Among 13 crystals that contain aluminium, a crystal with a band gap of 4.213 eV, within 0.200 eV, is sought. Candidates are calculated one after the other with r2SCAN in GPAW 26.7.0. The formation energy of each candidate, as known from earlier calculations, is listed in the following table.

```
candidate            formation energy (eV/atom)
Li2AlPd (F-43m)                           -0.51
AlAgO2 (Pna2_1)                           -2.07
Al5GaAs6 (Pmm2)                           -0.60
AlIn2SbAs2 (P3m1)                         -0.34
TiAlCoCu (Pmm2)                           -0.15
Sc5AlN6 (C2/m)                            -2.00
Y3AlC (Pm-3m)                             -0.58
AlInAs2 (Cm)                              -0.50
TaNbAl2O8 (Cm)                            -3.14
AlGaFe2Co4 (P4/nmm)                       -0.34
ScAl2InO6 (R3)                            -3.00
Al2In3As5 (Cm)                            -0.48
Sc3AlCd2O8 (R-3m)                         -2.98
```

For crystals that contain aluminium, it is known from earlier results that a higher formation energy mostly goes with a smaller band gap. Candidates are chosen with this in mind.

1. A first calculation was made for Sc3AlCd2O8, giving 3.048 eV.
2. The value is too low. The search moves to a lower formation energy. For TaNbAl2O8, with -3.14 eV/atom, the result is 4.127 eV.

The result matches the target, 4.213 eV, and this crystal is accepted. The search is completed after two runs.